We searched for the strain along [110] under uniaxial stress at which the minimum optical phonon frequency of SnO2 (rutile) equals 136 cm⁻¹ to within 1 cm⁻¹. All runs used HSE06 as implemented in the unnamed code. The accessible settings are restricted to -0.8, 0, +0.8 and +1.6 %.

The initial run at 0 % resulted in 129 cm⁻¹. Since one run alone gives no direction and the value was too low, a second run followed at +0.8 %. It yielded 133 cm⁻¹. A straight line through the last two runs reaches the target at about +1.40 %. The nearest available setting is +1.6 %, which gave 136 cm⁻¹. This meets the tolerance. In total, the search required three runs.